## Finding the biaxial strain in the (0001) plane that gives MoTeS (P-3m1) a target volume per atom

Which biaxial strain in the (0001) plane brings the volume per atom of MoTeS (P-3m1) to 20.984 Å³, within 0.040 Å³? The answer is sought with PBE+D3(BJ) in GPAW. Calculations are available only at the following settings: -0.8, 0, +0.8 and +1.6 %.

The first run, at 0 %, gives 20.473 Å³. The value so far is too low. Since stretching a crystal usually gives it more volume, the next run moves to +1.6 %, which gives 20.999 Å³. This lies within the tolerance of the target, so the search ends after two runs. Interpolating between the runs puts the exact value of 20.984 Å³ at about +1.554 %.